Task: search 14 crystals that contain scandium for a volume per atom of 18.21 Å³ within 0.30 Å³, running PBEsol in VASP for one candidate at a time.

For each candidate, the mean atomic mass is given:

| candidate | mean atomic mass (u) |
|---|---|
| ScTi7 (P-6m2) | 47.50 |
| ScAlGa2O6 (R-3) | 30.74 |
| Sc2Co (I4/mcm) | 49.62 |
| ScGa5N6 (P-4m2) | 39.80 |
| ScAlCu2O4 (P-6m2) | 32.88 |
| Sc3GaN4 (I4/mmm) | 32.58 |
| Sc3AlN4 (P4/mmm) | 27.23 |
| Y4Sc2GaInN8 (Cm) | 46.38 |
| ScTaZnAs (Pmmn) | 91.55 |
| La2Y2ScAl3O12 (P-4) | 38.68 |
| Sc3Ga2InN6 (C2/c) | 39.43 |
| ScGa3In2N6 (Cm) | 47.32 |
| YScN2 (Cm) | 40.47 |
| KScNb2O6 (I-42m) | 36.59 |

Guide: in earlier results for crystals that contain scandium, the volume per atom is mostly larger where the mean atomic mass is higher.

1. We start with La2Y2ScAl3O12: 10.94 Å³.
2. The result is below the target, so we move to a higher mean atomic mass and take Sc2Co, at 49.62 u. Result: 17.86 Å³.
3. To bring the value up, we choose a higher mean atomic mass. ScTaZnAs has 91.55 u and gives 18.19 Å³.

This is the crystal sought, found after three runs.